At which pressure does MgSnO2 (P4mm) have a lattice parameter a of 3.8918 Å, to within 0.0020 Å? Calculations with PBE+D3(BJ) in VASP are used to answer this. For now, the runs are limited to the settings 0, 2, 4 and 6 GPa.

The first run, at 4 GPa, gives 3.9043 Å. The value so far is too high. Because pressure usually shortens the lattice parameters, the next run uses 6 GPa, which gives 3.8908 Å. Being within the tolerance, this result concludes the search.